Out of 8 crystals that contain nitrogen, the goal is one with a band gap of 5.4 eV, within 0.1 eV. Candidates are calculated one after another with PBE+D3(BJ) in VASP.

Previous calculations have already provided the volume per atom of all candidates, as shown here:

| candidate | structure | volume per atom (Å³) |
|---|---|---|
| GaN | zinc blende | 11.52 |
| AlN | rock salt | 8.20 |
| BH8C2N | P-1 | 7.95 |
| LaTaNO2 | Imma | 13.13 |
| AlN | wurtzite | 10.40 |
| HgH4C4N2Cl2 | P-1 | 13.33 |
| AlN | zinc blende | 10.43 |
| BN | R3m | 8.91 |

A rule of thumb from earlier work on crystals that contain nitrogen: where the volume per atom is larger, the band gap is mostly smaller. This guides the choice here. The first candidate is HgH4C4N2Cl2, and its band gap comes out at 2.3 eV. The result is below the target, so I moved to a crystal with a smaller volume per atom, namely AlN (wurtzite) (10.40 Å³). That gives 4.2 eV. A linear estimate from the last two results suggests a volume per atom of about 8.55 Å³. Among those left, AlN (rock salt) is closest with 8.20 Å³. Its result is 4.7 eV. Too low. A smaller volume per atom should help, so BH8C2N is next, with a volume per atom of 7.95 Å³, and it gives 5.4 eV. So this crystal is the one, found after four runs.